### Cd2TeO (P3m1): pressure for a specified lattice parameter a

For Cd2TeO (P3m1), the pressure giving a lattice parameter a of 4.005 Å, within 0.007 Å, is located through PBE calculations in VASP 6.6.1. Permitted settings for the runs are 0, 1, 2 and 4 GPa. Intermediate values are not available.

The search begins at 4 GPa, with a result of 3.942 Å. The current value is too low, and pressure usually shortens the lattice parameters. The search therefore moves to 2 GPa. The result there is 4.005 Å. The result lies within the tolerance, and no further runs are needed.